Finding a crystal with a set maximum zone-centre phonon frequency without LO shift among crystals of two elements

Which of 9 crystals of two elements had a maximum zone-centre phonon frequency without LO shift of 614.9 cm⁻¹, within 20.0 cm⁻¹? We calculated one candidate after another with PBE in CP2K. From earlier calculations, the candidates had the following values of bulk modulus:

| candidate | structure | bulk modulus (GPa) |
|---|---|---|
| WN | wurtzite | 302.51 |
| TcO3 | ReO3 type | 212.16 |
| TaTe4 | P4/mcc | 31.98 |
| LaTe | rock salt | 56.72 |
| SiGe | Pmna | 74.25 |
| PtS | P4_2/mmc | 130.61 |
| SiGe2 | C2/m | 68.78 |
| MoP | WC type | 220.41 |
| SiC | wurtzite | 213.09 |

Earlier results for crystals of two elements showed that those with a higher bulk modulus mostly had a higher maximum zone-centre phonon frequency without LO shift, and this guided the choice.

The search began with SiC, at 822.4 cm⁻¹.

The result was above the target, so PtS came next, at a lower bulk modulus of 130.61 GPa. It gave 458.8 cm⁻¹.

To bring the value up, we picked TcO3, with a higher bulk modulus of 212.16 GPa, and obtained 627.2 cm⁻¹.

This was the crystal the search had been looking for, found after three runs.